Among 12 sheets that contain selenium, we look for one with an effective electron mass of 0.65 mₑ, to within 0.02 mₑ. Candidates are calculated one after another with r2SCAN in VASP. The crystal structures had been relaxed with PBE+D3(BJ) before these calculations. Table: band gap for each candidate, taken from earlier calculations.

| candidate | form | band gap (eV) |
|---|---|---|
| BiSb3Te2Se4 | single layer | 1.2 |
| SnSeS | 4 layers | 0.7 |
| MoSe2 | 3 layers | 1.0 |
| ZrSe2 | 2 layers | 0.6 |
| Zr2Hf2Se3S5 | single layer | 0.9 |
| As2Se3 | 3 layers | 1.3 |
| SnSe2 | single layer | 1.0 |
| Mo2SeS3 | single layer | 1.8 |
| HfSeS | 3 layers | 0.9 |
| WMoSe4 | 3 layers | 1.1 |
| Bi2Sb4Te6Se3 | 2 layers | 0.6 |
| GeSn2Se6 | 2 layers | 0.6 |

Earlier results for sheets that contain selenium show that those with a larger band gap mostly have a larger effective electron mass. This guides the choice of the next candidate.

We start with ZrSe2 and obtain 0.38 mₑ. The value falls short of the target. A crystal with a larger band gap is next, WMoSe4 with 1.1 eV, and it gives 0.69 mₑ. Above the target: the next choice is MoSe2, with a smaller band gap of 1.0 eV, giving 0.66 mₑ. Its value matches the target of 0.65 mₑ within the tolerance, so this is the crystal we were looking for.